The question was at which strain along [11-20] under uniaxial stress the density of HgCdTe2 (P3m1) comes to 7.013 g/cm³, within 0.005 g/cm³. I answered it by calculations with Stillinger-Weber in LAMMPS. The calculations can only be carried out at -3, -2, -1 and 0 %, so the answer is limited to these settings.

The starting point was 0 %, where the result was 6.971 g/cm³. It is known that stretching a crystal usually lowers its density. As the value was too low, the next run used -2 %, and the result was 7.024 g/cm³. The target therefore lies between the results at -2 % and 0 %, so the next run was at -1 %, between the two. It gave 6.997 g/cm³. The search ends without a suitable setting. Between the neighbouring settings -2 % and -1 %, the results enclose 7.013 g/cm³, yet both fall outside the tolerance. The nearest is -2 %, at 7.024 g/cm³, and linear interpolation places the target at roughly -1.6 %.